Screening crystals that contain bromine by mean nearest-neighbour distance

Which of 10 crystals that contain bromine has a mean nearest-neighbour distance of 3.1042 Å, within 0.0500 Å? The mean nearest-neighbour distance is calculated for one candidate at a time with MACE-MPA-0 in MACE.

Known beforehand is the mean atomic mass of every candidate:

```
candidate       structure  mean atomic mass (u)
Cs2Pb2Br3Cl3        P-4m2                   103
La2B4BrClO8            P1                    35
Li4I3Br             Pm-3m                    61
CsRbK2Br2N2O16       C222                    31
Rb2TeBr6            Fm-3m                    86
CsAlBr2Cl2            R3m                    65
CdHBrO             P6_3mc                    52
SrCaBr3Cl             R3m                    67
CsPbBrCl2          P4/mmm                    98
K2YAgBr6            Fm-3m                    75
```

In crystals that contain bromine, mean atomic mass and mean nearest-neighbour distance mostly rise together, according to earlier results. So a higher mean atomic mass points to a larger mean nearest-neighbour distance. This guides the choice.

The search starts with SrCaBr3Cl, whose mean nearest-neighbour distance is 3.0314 Å.

This is below the target. A candidate with a higher mean atomic mass is needed, and K2YAgBr6 (75 u) is chosen. It gives 3.0387 Å.

Since this falls short of the target, the search moves to a higher mean atomic mass. CsPbBrCl2 has 98 u and gives 3.1378 Å.

This is the crystal that was sought. The search ends.